Search over biaxial strain in the (100) plane for a target density of states near the Fermi level of NbVO4 (Cmmm)

At which biaxial strain in the (100) plane does the density of states near the Fermi level of NbVO4 (Cmmm) reach 0.518 states/eV per atom, within 0.005 states/eV per atom? This is determined by calculations with PBE in VASP 6.6.1. The available settings are limited to -2, -1, 0, +1 and +2 %.

At 0 %, 0.557 states/eV per atom is obtained. The value is above the target. A second run at +2 % is made to find the direction and gives 0.611 states/eV per atom. The linear estimate is about -1.4 %. Nearest setting: -1 %. Result: 0.534 states/eV per atom. By a straight line through the two latest results, the target lies at about -1.6 %. The run at -2 %, nearest to it, gives 0.518 states/eV per atom. This is within the tolerance, and the search ends.

The runs described above are tabulated below in order of execution.

```
strain (%),DOS within 0.2 eV of the Fermi level (states/eV per atom)
0,0.557
2,0.611
-1,0.534
-2,0.518
```